### Band gap of GeTe (R3m) as a function of share of Ge replaced by Pb

Which share of Ge replaced by Pb gives GeTe (R3m) a band gap of 0.82 eV, within 0.03 eV? This is found by calculation, with mBJ in VASP. The structures had been relaxed beforehand with HSE06. No setting other than 0, 25, 50, 75 and 100 % can be run.

At 50 %, the first calculation gives 0.92 eV.

The value is above the target. With only one run the direction is unclear, so 0 % is tried next, giving 0.62 eV.

Drawing a straight line through the last two results puts the target near 33 %. At 25 %, the nearest available, the value is 0.82 eV.

This is close enough, and the search ends.